# Which of the crystals that contain gallium has the wanted band gap

Which of 12 crystals that contain gallium has a band gap of 4.99 eV, within 0.10 eV? The band gap is calculated with LDA in SIESTA, one candidate at a time. For each candidate the formation energy is already known from earlier calculations:

| candidate | formation energy (eV/atom) |
|---|---|
| GaTe (P6_3/mmc) | −0.302 |
| Ga2SbN (Cm) | −0.171 |
| GaIn4B3Sb8 (P3m1) | 0.308 |
| AlGaSbP (Pm) | −0.251 |
| Al4GaSb5 (Imm2) | −0.160 |
| Nb3AlGa2N8 (Pm) | −1.121 |
| Ga4Bi2AsP (Cm) | −0.063 |
| Al3GaO6 (R3) | −3.309 |
| ZnAl3GaCdO8 (R3m) | −2.731 |
| GaAlN2 (Pmn2_1) | −1.438 |
| AlGa5PN5 (P3m1) | −0.865 |
| Ga4InAsP4 (R3m) | −0.324 |

Among crystals that contain gallium, a higher formation energy mostly goes with a smaller band gap, according to earlier results. We use this to choose the next candidate.

The first candidate is Nb3AlGa2N8, with a band gap of 0.41 eV. This is too low, so the next candidate should have a lower formation energy: Al3GaO6, with −3.309 eV/atom. It gives 5.04 eV. No further crystals need to be checked, since this one is within the tolerance of the target.